The aim was to find, among 13 films that contain chlorine, a crystal with an electron affinity of 3.51 eV within 0.09 eV. Calculations used PBE in GPAW 26.7.0, one candidate after another. The candidates and their band gap, taken from earlier calculations, are given below.

| candidate | crystal structure | film | band gap (eV) |
|---|---|---|---|
| Tl2Ag2AsCl(100) | Pmn2_1 | 4.6 Å | 1.22 |
| KClO3(100) | Pnma | 20.7 Å | 5.34 |
| LiAg3Cl4(100) | C2/m | 6.4 Å | 2.03 |
| SrClF(100) | P4/nmm | 8.3 Å | 5.10 |
| Li5I3Cl2(110) | – | 11 Å, Cl at the surface | 2.93 |
| K2BrCl(110) | P4/mmm | 6.6 Å | 4.60 |
| NaHClF(11-20) | R3m | 10.2 Å | 4.80 |
| BaPbCl4(110) | – | 10 Å, Pb at the surface | 3.56 |
| BiSeCl(010) | Pnma | 4.2 Å | 2.32 |
| KCl(110) | – | 9 Å, K at the surface | 4.34 |
| NaCl(110) | rock salt | 8.0 Å | 4.32 |
| K5Br2Cl3(100) | C2/m | 19.9 Å | 3.76 |
| CsCl(001) | rock salt | 14.2 Å | 4.63 |

Among films that contain chlorine, a larger band gap mostly goes with a smaller electron affinity, according to earlier results. This trend guided the search.

K2BrCl(110) was calculated first. It gives 1.53 eV. The value is too low. The next candidate, LiAg3Cl4(100), has a smaller band gap of 2.03 eV and gives 3.85 eV. A straight line through the last two results points to a band gap near 2.41 eV. The nearest candidate left is BiSeCl(010) (2.32 eV), and it gives 3.53 eV. This is the crystal that was sought.